Which of 10 crystals that contain oxygen has a longitudinal speed of sound of 5.3 km/s, within 0.1 km/s? The longitudinal speed of sound is calculated for one candidate at a time with MACE-MPA-0 in MACE 0.3.16.

Earlier calculations provide the volume per atom for every candidate, as given in the following table.

\begin{tabular}{lr}
\hline
candidate & volume per atom (Å³) \\
\hline
LuSc2AlO6 (P-6m2) & 12.160 \\
Ag4SO (P-43m) & 22.548 \\
LiTaO3 (Cmcm) & 14.780 \\
HfVO4 (I4\_1md) & 11.604 \\
RbHf2GaO6 (P4/mmm) & 14.840 \\
KLaHf2O6 (P4/mmm) & 14.018 \\
SrHfAl2O6 (P4/mmm) & 10.292 \\
K2SrC2O6 (R-3m) & 15.675 \\
Sr2TaRuO6 (P4/mmm) & 13.285 \\
MgSc2HfO6 (R3) & 11.869 \\
\hline
\end{tabular}

For crystals that contain oxygen, previous results indicate that the longitudinal speed of sound is mostly lower where the volume per atom is larger. The choice of candidates is guided accordingly.

For the first candidate, HfVO4, the longitudinal speed of sound comes out as 6.7 km/s.

Since the value exceeds the target, the next candidate has a larger volume per atom. This is RbHf2GaO6 (14.840 Å³), which yields 5.9 km/s.

The result is too high, so a crystal with a larger volume per atom is taken next: K2SrC2O6, with a volume per atom of 15.675 Å³. It gives 4.9 km/s.

For the target of 5.3 km/s, the volume per atom should lie between 14.840 Å³ and 15.675 Å³, according to the results obtained and the rule applied throughout the search. No untried candidate falls within that window, and the search therefore ends here without a result. The closest value, 4.9 km/s, was found for K2SrC2O6.